Finding the pressure that gives Si2GeSnO8 (Cmmm) a chosen band gap

The pressure is adjusted until the band gap of Si2GeSnO8 (Cmmm) lies within 0.050 eV of 3.192 eV. Each run uses PBEsol as implemented in VASP. Only the settings 0, 5, 10, 15 and 20 GPa are accessible in the calculations.

Starting at 0 GPa, the calculation returns 2.485 eV. The first run was made at an extreme setting. Its result was too low. This left only the settings on one side as candidates. The next choice was 10 GPa, which gave 2.973 eV. The last two runs suggest, by a linear estimate, a setting of about 14.5 GPa. The closest available one is 15 GPa. It gives 3.199 eV. The result meets the target of 3.192 eV within the tolerance. No further run is needed, and the search ends after three runs.